Calculations with VASP 6.6.1 at the r2SCAN level are used to find the pressure at which ZnSiN2 (R3m) has a mean nearest-neighbour distance of 1.764 Å ± 0.001 Å. No runs are provided outside the set 0, 5, 10 and 15 GPa.

At 0 GPa, the first calculation yields 1.775 Å. 5 GPa is chosen next. The value so far is too high, and pressure usually brings the atoms closer together. The run with 5 GPa gives 1.764 Å. This value meets the target within the tolerance, and the search is finished after two runs.